The task is to find, among 12 films that contain lithium, a crystal whose band gap is 3.504 eV, with a tolerance of 0.100 eV. Each candidate is calculated in turn using PBEsol in Quantum ESPRESSO. Earlier calculations give the mean nearest-neighbour distance for every candidate, as set out in the following table.

| candidate | crystal structure | film | mean nearest-neighbour distance (Å) |
|---|---|---|---|
| RbNaLi2O2(100) | Pmn2_1 | 5.2 Å | 1.97 |
| Ba2LiOsO6(110) | Fm-3m | 8.6 Å | 2.05 |
| LiGaO2(100) | Pna2_1 | 13.5 Å | 1.84 |
| Li2Pt(11-20) | P6/mmm | 6.3 Å | 2.42 |
| Li2MgTl(110) | Heusler | 9.4 Å | 2.94 |
| Li2TiO3(010) | Immm | 5.9 Å | 1.92 |
| KLi2(001) | – | 8 Å, Li at the surface | 3.25 |
| NaLiV2O6(001) | C2/c | 10.7 Å | 1.78 |
| LiZnPS4(100) | I-4 | 11.4 Å | 2.12 |
| Li2AlGaO4(010) | C2/m | 7.1 Å | 1.90 |
| LiSiNO(100) | Pca2_1 | 5.2 Å | 1.68 |
| LiBr(001) | rock salt | 8.1 Å | 2.64 |

The choice is guided by earlier results for films that contain lithium, in which those with a larger mean nearest-neighbour distance mostly have a smaller band gap. The search begins with Li2AlGaO4(010), for which the calculation gives 2.688 eV. As the result lies below the target, the next choice is LiSiNO(100), with a smaller mean nearest-neighbour distance of 1.68 Å. It gives 3.498 eV. Since this agrees with 3.504 eV, the crystal sought has been found, after two runs.